Among 10 crystals of three elements, find one with an effective hole mass of 1.768 mₑ to within 0.070 mₑ. Each candidate needs its own PBEsol calculation in VASP.

Earlier calculations give the band gap of each candidate. They are listed below.

| candidate | structure | band gap (eV) |
|---|---|---|
| GaBP2 | Ima2 | 0.51 |
| Ga5SbP4 | I-4 | 1.26 |
| SnBrCl | Cmmm | 1.40 |
| TaNbO5 | Pmm2 | 1.92 |
| NaLiTe | P4/nmm | 2.29 |
| Cu3AgO2 | R-3m | 0.69 |
| OsAsP | P2/m | 0.60 |
| Zr3GeO8 | P2/m | 2.32 |
| ZrTi3O8 | Immm | 1.97 |
| Al3SbAs2 | I-4m2 | 1.08 |

For crystals of three elements, earlier results link band gap and effective hole mass. Where the band gap is larger, the effective hole mass is mostly larger too. That steers the search. Cu3AgO2 comes first. Its effective hole mass is 0.482 mₑ. A larger band gap should bring the value up. So we try TaNbO5, at 1.92 eV. The result is 1.999 mₑ. Too high. The next candidate should have a smaller band gap. We take SnBrCl (1.40 eV), which gives 0.620 mₑ. After three runs, the search stops without finding the crystal. The results and the guiding rule point to a band gap between 1.40 eV and 1.92 eV. No candidate left untried lies in that interval. The nearest was TaNbO5, with 1.999 mₑ.